Selection from crystals of four elements by maximum zone-centre phonon frequency without LO shift

Calculations with rVV10 in the unnamed code are made one candidate at a time to find which of 9 crystals of four elements has a maximum zone-centre phonon frequency without LO shift of 432.5 cm⁻¹, within 100.0 cm⁻¹. Earlier calculations give the following values of mean nearest-neighbour distance for the candidates.

```
candidate,mean nearest-neighbour distance (Å)
La2SeCl2F2 (R-3m),2.71
PbAs2Te2O2 (R-3m),2.62
Ca2NbBiO6 (Pmm2),2.07
TeH5C5N3 (P-1),1.22
H7C14N2F (P-1),1.19
ScSbTe2Se (R3m),2.89
GaAsP2Se6 (R3),2.39
Al4TeSeS2 (P3m1),2.47
GaAgSeS (P-6m2),2.45
```

As a guide, earlier data on crystals of four elements show that the maximum zone-centre phonon frequency without LO shift is mostly lower for those whose mean nearest-neighbour distance is larger. Candidate 1 is TeH5C5N3, and the result is 3336.0 cm⁻¹. The value lies above the target, so PbAs2Te2O2, whose mean nearest-neighbour distance is larger at 2.62 Å, is calculated next. It gives 326.5 cm⁻¹. A straight line through the last two results puts the target at a mean nearest-neighbour distance of about 2.57 Å. Of the remaining candidates, Al4TeSeS2 comes nearest (2.47 Å) and gives 446.5 cm⁻¹. Al4TeSeS2 meets the target with 446.5 cm⁻¹, after three runs.